## Matching a desired density across crystals that contain silver

The aim is to identify one of 10 crystals that contain silver with a density of 14.05 g/cm³, accurate to 0.40 g/cm³, and EAM calculations in LAMMPS 22 Jul 2025 are carried out candidate by candidate. The table below gives the mean atomic mass of each candidate, which is known beforehand.

| candidate | structure | mean atomic mass (u) |
|---|---|---|
| Co2CuAg | P2/m | 72 |
| AgAu3 | Cmmm | 175 |
| AgAu2 | P-3m1 | 167 |
| AlAg | P2_13 | 67 |
| Mg2Ag5 | C2/m | 84 |
| AlCu3Ag | R3m | 65 |
| Ag3W5 | C2/m | 155 |
| AlCuAg2 | P3m1 | 77 |
| AgW | Cmme | 146 |
| Cu2AgAu | I4/mmm | 108 |

The choice of candidates was guided by earlier results for crystals that contain silver, in which a higher mean atomic mass is mostly accompanied by a higher density.

1. The first calculation, for Co2CuAg, returns 9.19 g/cm³.
2. Because the last value is too low, Cu2AgAu is chosen next for its higher mean atomic mass of 108 u, yielding 12.29 g/cm³.
3. Since the target is undershot, the next candidate is AgW, whose mean atomic mass is higher at 146 u, and it returns 14.22 g/cm³.

As this result meets the target within the tolerance, this crystal is the one being looked for, and the search was complete after three runs.